Searching crystals that contain arsenic for a target maximum zone-centre phonon frequency without LO shift

I ask which of 13 crystals that contain arsenic has a maximum zone-centre phonon frequency without LO shift of 310 cm⁻¹, within 10 cm⁻¹, and calculate the maximum zone-centre phonon frequency without LO shift one candidate at a time with r2SCAN+D4 in the unnamed plane-wave code. From earlier calculations, I have the following values of volume per atom for the candidates.

```
candidate,volume per atom (Å³)
MgBe2As2 (P-3m1),15.69
AgBiAsI (R3m),28.38
In2AsP (R3m),26.82
In2AsP (I-42d),26.81
AlInSbAs (P3m1),28.59
In2AsP (P3m1),26.82
Al4GaAsP4 (R3m),20.74
SrZnCdAs2 (P3m1),23.97
Ga3InAs4 (P-43m),23.84
AlGa3As2P2 (Cm),21.28
AlAs (zinc blende),22.66
Ga2AsP (P3m1),21.21
Al2AsP (P3m1),21.49
```

I guide the selection by a trend seen in earlier results for crystals that contain arsenic: a larger volume per atom mostly comes with a lower maximum zone-centre phonon frequency without LO shift. AlGa3As2P2 is calculated first and gives 439 cm⁻¹. Since the value is too high, the next candidate should have a larger volume per atom. I take In2AsP (I-42d) (26.81 Å³), which yields 324 cm⁻¹. With the result above the target, I move to In2AsP (R3m), whose volume per atom of 26.82 Å³ is larger. The calculation gives 309 cm⁻¹. The value agrees with 310 cm⁻¹ within the tolerance, so this crystal is the answer to the search.